Search over strain along [001] under uniaxial stress for the target volume per atom of Si9C (Cm)

The aim here is to find the strain along [001] under uniaxial stress at which Si9C (Cm) has a volume per atom of 17.17 Å³, to within 0.02 Å³. The runs were done with Tersoff in LAMMPS 22 Jul 2025. Bear in mind that we can only look at -3.6, -2.4, -1.2 and 0 %, since those are the settings for which runs can be done here.

At 0 %, the starting point, the result is 17.50 Å³. The value so far is too high. Since stretching a crystal usually gives it more volume, the next setting to try is -1.2 %, which gives 17.39 Å³. From the last two runs, a linear estimate places the target at about -3.6 %. At -3.6 %, the closest available setting, the result is 17.17 Å³. The search is finished: the result lies within the tolerance, reached in three runs.